The target for BaSrTi2O6 (Cm) is a strain normal to the plane of -1.62 %, within 0.20 %. The setting to find is the biaxial strain in the (001) plane, and PBEsol calculations in Quantum ESPRESSO are used for it. Only a fixed set of settings can be run here: -2, -1, +1 and +2 %.

Run one is at +1 % and yields -0.98 %. We are too high at the moment. Since a crystal that is stretched in a plane usually gets thinner across it, +2 % is the sensible next step. It comes out at -1.60 %. This meets the target, and we stop.